The question is which of 9 crystals that contain indium has a mean nearest-neighbour distance of 2.02 Å, within 0.04 Å. The mean nearest-neighbour distance is calculated for one candidate at a time with PBEsol in VASP 6.6.1. The table gives the known mean atomic mass for every candidate.

```
candidate,structure,mean atomic mass (u)
GaIn2N3,I4/mmm,56.9
Sc3In3WO12,R3,45.0
Sc3InN4,I4/mmm,38.2
ScAl3In2N6,P31m,36.6
InCoO3,cubic perovskite,44.4
GaIn4Sb4As,R-3m,109.1
Al5InAs6,P3m1,58.3
In2CuAg3Au2,Pmm2,126.3
ScInAg2,Heusler,93.9
```

Among crystals that contain indium, a higher mean atomic mass mostly goes with a larger mean nearest-neighbour distance. This rule comes from earlier results. It is used to pick the next candidate.

1. The first candidate is GaIn4Sb4As. Its mean nearest-neighbour distance comes out as 2.90 Å.
2. This is above the target. The next candidate should have a lower mean atomic mass. The choice is ScAl3In2N6 (36.6 u), which gives 1.95 Å.
3. The linear estimate from the last two results is a mean atomic mass of roughly 41.9 u. InCoO3, with 44.4 u, is the closest of those left, and its result is 2.00 Å.

The crystal matches the target within the tolerance. No further candidates are needed.